# Finding the strain along [111] under uniaxial stress that gives Ge (diamond) a target transverse strain

Calculations with Tersoff in LAMMPS are used to find out at which strain along [111] under uniaxial stress the transverse strain of Ge (diamond) equals -0.211 %, to within 0.040 %. Runs are available only at the following settings: -2.4, -1.2, +1.2 and +2.4 %.

The first run, at -2.4 %, gives 0.407 %. A result that is too high can be corrected with a known relation, namely that a crystal that is stretched in one direction usually shrinks across it. Following it, the search continues at +1.2 %, which gives -0.186 %. The target of -0.211 % is reached at +1.2 %, where the result is -0.186 %.